## Search among crystals of space group R-3 for a given maximum zone-centre phonon frequency without LO shift

Which of the 10 crystals of space group R-3 has a maximum zone-centre phonon frequency without LO shift of 606 cm⁻¹, within 20 cm⁻¹, is found by calculating candidates in turn with PBE in the unnamed code.

Earlier calculations give the volume per atom for each candidate, as listed below.

| candidate | volume per atom (Å³) |
|---|---|
| Ba2LaSbO6 | 16.5 |
| Sc3GaO6 | 12.0 |
| Li2TaSbO6 | 10.8 |
| Ga2S3 | 19.4 |
| Sc3InO6 | 12.2 |
| Sc4Ti3O12 | 10.9 |
| CaSnB2O6 | 11.4 |
| Li2TaAsO6 | 9.9 |
| MgSnB2O6 | 9.9 |
| MgSnO3 | 11.7 |

In earlier results for crystals of space group R-3, the volume per atom and the maximum zone-centre phonon frequency without LO shift mostly move in opposite directions: a larger volume per atom, a lower maximum zone-centre phonon frequency without LO shift. This trend guides the search among the candidates.

The search begins with Li2TaSbO6, which gives 815 cm⁻¹.

Since the value exceeds the target, we move to a larger volume per atom and take Sc3GaO6, whose volume per atom is 12.0 Å³. The result is 625 cm⁻¹.

The tolerance is met, and the search ends with this crystal.